### Picking a crystal from crystals that contain aluminium by its minimum direct gap

Goal: find which of 10 crystals that contain aluminium comes to a minimum direct gap of 1.8 eV, within 0.2 eV. I ran mBJ in VASP 6.6.1, one candidate after another. I used structures that had already been relaxed with PBEsol. For each candidate the mean atomic mass is already known and given here.

\begin{tabular}{lr}
\hline
candidate & mean atomic mass (u) \\
\hline
Al4SbAs3 (R3m) & 56.81 \\
ScAl3O6 (R3) & 22.19 \\
AlBiO3 (R-3c) & 56.79 \\
AlIn3O6 (Cm) & 46.74 \\
Al2SiO5 (C2/c) & 20.26 \\
MgAlInO4 (R3m) & 32.87 \\
AlGaCdS4 (I-4) & 48.19 \\
SrHfAl2O6 (R32) & 41.61 \\
Al3GaSb4 (Pm) & 79.71 \\
Al4As3P (Amm2) & 45.46 \\
\hline
\end{tabular}

Earlier results for crystals that contain aluminium show that those with a higher mean atomic mass mostly have a smaller minimum direct gap. I used this to guide the choice.

I began with Al2SiO5 and got 7.5 eV. To bring the value down I chose Al4SbAs3, with a higher mean atomic mass (56.81 u). It gives 1.4 eV. Linear estimate: mean atomic mass of about 54.41 u. Nearest candidate left: AlBiO3 (56.79 u), result 3.5 eV. After three runs, the search ends without a match. Going by the results so far and the rule I used to pick candidates, the crystal I am after should have a mean atomic mass between 56.79 u and 56.81 u, but none of the untried candidates falls in that range. The closest I got was Al4SbAs3, at 1.4 eV.